**How the pressure was adjusted to set the lattice parameter c of NbPb2BiO6 (P4/mmm)**

In this example we wanted to know at which pressure the lattice parameter c of NbPb2BiO6 (P4/mmm) reached 8.52 Å, within 0.01 Å. We answered this with MACE-MPA-0 calculations in MACE. We could only run calculations at 0, 2, 4 and 6 GPa, so we limited the search to these settings.

We started at 2 GPa and got 8.48 Å. At this point the value was too low. We knew that pressure usually shortens the lattice parameters, so we chose 0 GPa as the next setting, on the side that this pointed to. It gave 8.52 Å. That result fell within the tolerance of the target, and we ended the search after two runs.